Target: a lattice parameter a of 5.519 Å for Cu2ZnSnSe4 (I-42m), within 0.009 Å. The setting varied is pressure, and each run uses PBEsol in VASP. No settings other than 0, 2, 4, 6 and 8 GPa are available for calculation.

A first run at 0 GPa yields 5.666 Å. Current value: too high. As pressure usually shortens the lattice parameters, the search turns to 2 GPa, which returns 5.611 Å. A straight line through the last two runs reaches the target at about 5.3 GPa. The nearest available setting is 6 GPa, which gives 5.523 Å. This is within the tolerance, so the search ends.